## Finding the uniaxial strain along z that gives GaN (zinc blende) a chosen band gap

The aim is to set the uniaxial strain along z so that GaN (zinc blende) reaches a band gap of 2.28 eV, to within 0.01 eV. Calculations with r2SCAN in the unnamed code are used for this. Runs are only possible at -3, -2.5, -2, -1.5, -1, -0.5 and 0 %.

Run one, at 0 %, returns 2.17 eV.

Starting at an extreme setting gave a value that was too low. Only one direction is now open. The next run uses -0.5 % and returns 2.19 eV.

Right direction, too small a step. The next run is at -1 %, further on, and gives 2.20 eV.

That step went the right way but not far enough. We go further, to -1.5 %. This gives 2.22 eV.

Fit a straight line to the last two points. It meets the target at about -3.00 %. So the next run is at -3 %, the nearest setting, and gives 2.28 eV.

The target is met, so the search finishes.